Finding the share of Mg replaced by Ba at which MgO (rock salt) has a desired transverse speed of sound

Calculations with PBEsol in VASP were used to locate the share of Mg replaced by Ba at which the transverse speed of sound of MgO (rock salt) came to 3.968 km/s, within 0.200 km/s. Only the settings 0, 25, 50, 75 and 100 % were available for the calculations.

The first run, at 0 %, gave 5.964 km/s.

An extreme setting was used first, and its result was too high. This left settings on one side only. Of these, 25 % was calculated next, with a result of 3.831 km/s. This met the target of 3.968 km/s within the tolerance, completing the search after two runs.